The question here is which of the 10 crystals of space group Pa-3 comes to a minimum optical phonon frequency of 77.1 cm⁻¹, to within 6.0 cm⁻¹. Calculations are done one candidate at a time, with PBEsol in Quantum ESPRESSO.

Earlier calculations give the following values of volume per atom for the candidates:

\begin{tabular}{lr}
\hline
candidate & volume per atom (Å³) \\
\hline
CdTe2 & 30.099 \\
OsS2 & 14.630 \\
RuTe2 & 21.836 \\
RuSe2 & 17.235 \\
GeO2 & 8.728 \\
RuS2 & 14.463 \\
PtSb2 & 22.441 \\
MgTe2 & 28.562 \\
AuSb2 & 24.782 \\
SiO2 & 7.365 \\
\hline
\end{tabular}

The choice was guided by earlier results for crystals of space group Pa-3: where the volume per atom is larger, the minimum optical phonon frequency is mostly lower.

A first calculation for RuSe2 returns 135.6 cm⁻¹.

Too high. Moving to a larger volume per atom, the search takes PtSb2, at 22.441 Å³, which returns 74.2 cm⁻¹.

As this is close enough to the target of 77.1 cm⁻¹, no further crystals were examined.